The goal was to identify which of 12 crystals that contain gallium has an estimated Vickers hardness of 4.1 GPa to within 0.5 GPa. For this purpose, the estimated Vickers hardness was calculated with PBEsol in Quantum ESPRESSO, one candidate after another. Earlier calculations provide the formation energy for each candidate, and these values are collected in the following table.

```
candidate          formation energy (eV/atom)
GaBAs2 (P-4m2)                          0.016
GaIn3As3N (Pmm2)                       -0.033
GaN (wurtzite)                         -0.610
GaBP2 (P-4m2)                          -0.206
Ga3InN4 (P-43m)                        -0.422
Al2GaAs2P (I-4m2)                      -0.432
Al2GaP3 (I-4m2)                        -0.517
GaInN2 (P-4m2)                         -0.272
Al2GaN3 (P3m1)                         -1.181
GaInAs2 (P-4m2)                        -0.233
Ga3As2P (P3m1)                         -0.326
Al5GaN6 (R3)                           -1.347
```

Since earlier results for crystals that contain gallium show that a lower estimated Vickers hardness is mostly found where the formation energy is higher, the search was directed accordingly.

The initial calculation, for Ga3As2P, gives 7.0 GPa. The value exceeds the target, and we therefore selected GaIn3As3N, whose formation energy of -0.033 eV/atom is higher. Its calculation gives 4.3 GPa. This candidate is accordingly the crystal in question, which brought the search to an end.